**Candidates for a given volume per atom among crystals that contain indium**

The question addressed is which of 15 crystals that contain indium has a volume per atom of 20.26 Å³, within 0.70 Å³. The volume per atom is calculated one candidate at a time with MACE-MPA-0 in MACE.

The table below lists the known mean atomic mass of each candidate.

| candidate | mean atomic mass (u) |
|---|---|
| GaInAsP (P222_1) | 72.6 |
| GaInP2 (Pmn2_1) | 61.6 |
| In8NiAu (C222) | 117.4 |
| AlGaInAs3 (P3m1) | 72.7 |
| Sc2AlInO6 (P-6m2) | 32.8 |
| AlIn3Sb3As (R3m) | 101.5 |
| LaIn3 (Cu3Au type) | 120.8 |
| Al3In2SbAs4 (R3m) | 73.2 |
| Mn2AlInCo4 (R-3m) | 60.9 |
| Sc2InCuO4 (P-6m2) | 41.5 |
| Ga4InSb4P (I-4) | 91.2 |
| Al4InN5 (R-3m) | 29.3 |
| In3AsP2 (P3m1) | 80.2 |
| CaLaInO4 (I4mm) | 51.1 |
| Sc6In2O (Fm-3m) | 57.3 |

The selection is guided by a trend seen in earlier results for crystals that contain indium: where the mean atomic mass is higher, the volume per atom is mostly larger as well.

A first calculation was made for Sc2InCuO4, giving 13.82 Å³. To bring the result up, a candidate with a higher mean atomic mass is needed. The next calculation is for GaInP2, with a mean atomic mass of 61.6 u, and gives 23.74 Å³. A straight line through the last two results puts the target at a mean atomic mass of about 54.5 u. Of the remaining candidates, Sc6In2O comes nearest (57.3 u), and it gave 20.43 Å³. With this result, the crystal sought is identified, and the search is stopped.